This search looked for a mean nearest-neighbour distance of 3.0492 Å, within 0.0400 Å, among 12 crystals that contain lithium. The mean nearest-neighbour distance was computed candidate by candidate with PET-OMat-S in UPET 0.3.1. Each candidate's mean atomic mass was available in advance and is tabulated here.

```
candidate        structure  mean atomic mass (u)
Li2ZrN2              P-3m1                  26.6
CsLiPb2Cl6          P4/mmm                  76.7
NaLiS         half-Heusler                  20.7
SrLiIn3P4            P-43m                  62.5
Li8V2SbAsO12            C2                  22.8
LiPb             CsCl type                 107.1
LiCuH2               I-42d                  18.1
Li3AuSe2              Cmme                  62.6
Li2Cd2Pd3Pt9          Fmm2                 144.6
Li2GdIn            Heusler                  71.5
LiHoSe2               R-3m                  82.5
Li8SeS3              Pm-3m                  19.2
```

Earlier results for crystals that contain lithium showed that those with a higher mean atomic mass mostly had a larger mean nearest-neighbour distance. This trend guided the choice of candidates.

First, Li8SeS3 was calculated. Its mean nearest-neighbour distance came out as 2.4912 Å. Since the value fell short of the target, Li2GdIn was chosen for its higher mean atomic mass of 71.5 u. Its result was 2.9958 Å. Linear estimate of the mean atomic mass at the target: about 77.0 u. Nearest remaining candidate: CsLiPb2Cl6 (76.7 u). Result: 3.0534 Å. This crystal met the target, so the search stopped here.